We look for a crystal with a cohesive energy of 4.30 eV/atom within 0.10 eV/atom among 11 crystals that contain lithium. Each candidate gets its own PBEsol calculation in VASP. We take the crystal structures from an earlier relaxation with r2SCAN. We start from the known mean atomic mass of all candidates:

```
candidate,structure,mean atomic mass (u)
LiAlO2,R-3m,16
LiAlS2,I-42d,25
LiBS2,I-42d,20
Li3Sb,I4/mmm,36
LiAlO2,P4_12_12,16
LiAlTe2,P3m1,72
LiInTe2,P3m1,94
Li9SbAs2,Immm,28
LiCSN,R3m,16
Li3As,Fm-3m,24
LiAlO2,I-42d,16
```

We let earlier results guide the choice: for crystals that contain lithium, the cohesive energy is mostly lower where the mean atomic mass is higher. Li3Sb comes first. Its cohesive energy is 2.69 eV/atom. Too low, so we turn to a lower mean atomic mass and pick LiAlO2 (R-3m) (16 u). The result is 5.86 eV/atom. Fitting a straight line to the last two results places the target at a mean atomic mass of about 26 u. LiAlS2, at 25 u, is the closest of those left, and its result is 4.34 eV/atom. With 4.34 eV/atom, LiAlS2 answers the question after three runs.